One at a time, 11 crystals that contain tin are calculated with AM05 in SIESTA until one shows a band gap of 2.31 eV, within 0.09 eV. The crystal structures had been relaxed with r2SCAN before these calculations.

For every candidate the mean atomic mass is already known, as listed below.

| candidate | mean atomic mass (u) |
|---|---|
| Hg2GeSnAsP3 (P1) | 95.0 |
| SnC (zinc blende) | 65.4 |
| HfSnS4 (Cm) | 70.9 |
| Zr2Sn2SeS7 (Cm) | 60.3 |
| MnAg2Sn (Heusler) | 97.3 |
| Ti2SnPb3O9 (Cm) | 65.3 |
| Ba2TiSnO6 (P4/mmm) | 53.7 |
| Ba2TiSnO6 (Pmm2) | 53.7 |
| HfSnO4 (Cm) | 60.2 |
| SnSb (Pmna) | 120.2 |
| HfSnSe4 (Cm) | 102.2 |

The choice is guided by earlier results for crystals that contain tin: in these, a higher mean atomic mass mostly comes with a smaller band gap.

1. The search starts with SnC, which gives 0.99 eV.
2. That is too low, so a crystal with a lower mean atomic mass comes next: Ba2TiSnO6 (P4/mmm), whose mean atomic mass is 53.7 u. It gives 2.25 eV.

The crystal thus meets the target within the tolerance, and the search ended.